Selecting from crystals of two elements by band gap

Which of 8 crystals of two elements reaches a band gap of 3.4 eV, within 0.2 eV? To answer this, the band gap is computed with vdW-DF-C09 in SIESTA for one candidate at a time. The structures used here were relaxed beforehand with HSE06, a separate method from the one used for the properties.

Already known for every candidate, the mean atomic mass is given in the following table.

```
candidate	structure	mean atomic mass (u)
ZrO2	rutile	41.1
SiO2	P6_3/mmc	20.0
TiO2	P6_3/mmc	26.6
SiO2	P3_221	20.0
ZnS	R3m	48.7
SiC	R3m	20.0
SnO2	rutile	50.2
TiO2	Pbcn	26.6
```

In earlier results for crystals of two elements, crystals whose mean atomic mass is higher mostly have a band gap that is smaller, which serves as a guide for the selection. The search starts with SiO2 (P3_221), and the calculation gives 6.0 eV. This is too high, so the next candidate should have a higher mean atomic mass. The choice is ZrO2, whose mean atomic mass is 41.1 u, and it gives 3.5 eV. This crystal is therefore the one the search was looking for, and the search ends after two runs.